For TaRu (P4/mmm), find the biaxial strain in the (001) plane that gives a Fermi velocity of 5.11 ×10⁵ m/s, to within 0.04 ×10⁵ m/s. You compute each setting with PBE in ABINIT 10.8.3. You can run the calculation only at -2, -1, 0, +1 and +2 %.

You start at +2 % and obtain 4.25 ×10⁵ m/s.
Since the first run sits at an end of the available range and falls short of the target, the search continues on the one side that is left. The next run uses 0 % and gives 4.87 ×10⁵ m/s.
A straight line through the last two runs reaches the target at about -0.8 %. The nearest available setting is -1 %, which gives 5.01 ×10⁵ m/s.
A linear estimate from the last two runs points to about -1.7 %. You take the closest setting, -2 %, and get 5.10 ×10⁵ m/s.
The value is within the tolerance, and the search ends after four runs.

For reference, the table below repeats each run from this section in the order in which it was performed.

```
strain (%)  mean Fermi velocity (×10⁵ m/s)
2                                     4.25
0                                     4.87
-1                                    5.01
-2                                    5.10
```